One of 9 crystals that contain bismuth is to be found whose Debye temperature is 361.59 K, to within 20.00 K. SevenNet-l3i5 calculations in SevenNet treat one candidate at a time. Table: mean nearest-neighbour distance for each candidate, from earlier calculations.

```
candidate         structure  mean nearest-neighbour distance (Å)
AlFeBi2O6                R3                                 2.02
KBiF4                  R-3m                                 2.40
TiBiO3     cubic perovskite                                 2.14
Rb2Pb3Bi               R-3m                                 3.59
NaTi2BiO6            P4/mmm                                 2.10
Li2BiSbO6                R3                                 2.06
AlIn3Bi4              P-43m                                 2.88
Ba6GaBiO2            P4/mmm                                 2.99
K2TaBiO6              Fm-3m                                 2.19
```

For crystals that contain bismuth, a larger mean nearest-neighbour distance has mostly gone with a lower Debye temperature in earlier results, and the choice follows this. First candidate: Li2BiSbO6, with 273.97 K. Since the value is too low, the next candidate has a smaller mean nearest-neighbour distance: AlFeBi2O6, with 2.02 Å. Result: 380.48 K. With this result the target 361.59 K is met, and this crystal is the answer.